The aim of this series of runs is to find the thickness of a film with (010) faces at which the band gap of MgHgS2 (Cm) reaches 2.493 eV, within 0.030 eV. Each run is an SCAN+rVV10 calculation in VASP. The geometries come from an earlier relaxation with HSE06 and were kept as they were for the present calculations. Because runs are possible only at 4.1, 6.2, 8.2 and 10.3 Å, any setting outside this list lies beyond what the data set can address.

A first calculation at 8.2 Å returns 2.101 eV. Being too low, this first value calls for a second run to find the direction. At 10.3 Å the result is 1.961 eV. The last change went the wrong way. A run on the other side, at 6.2 Å, returns 2.111 eV. Moving in the same direction as before, since the previous step fell short, the next run at 4.1 Å yields 2.483 eV. This meets the target of 2.493 eV within the tolerance, and the search stopped after four runs in total.